At which share of Al replaced by Ga does the lattice parameter b of AlCuO2 (P6_3/mmc) come to 5.2190 Å, within 0.0100 Å? I tried to answer this with SevenNet-l3i5 calculations in SevenNet. I could only run the calculations at 0, 25, 50, 75 and 100 %, so the answer has to come from those settings.

At 0 %, the result is 4.9852 Å.

Because I had started at an extreme setting and fallen short, there was only one direction left to go. I moved to 25 % and obtained 5.0422 Å.

The last step helped but was not enough. Going on to 50 %, I obtained 5.1064 Å.

Drawing a straight line through the last two results, I expect the target near 94 %. I ran the closest available setting, 100 %, and got 5.2197 Å.

This is within the tolerance, so the search is over.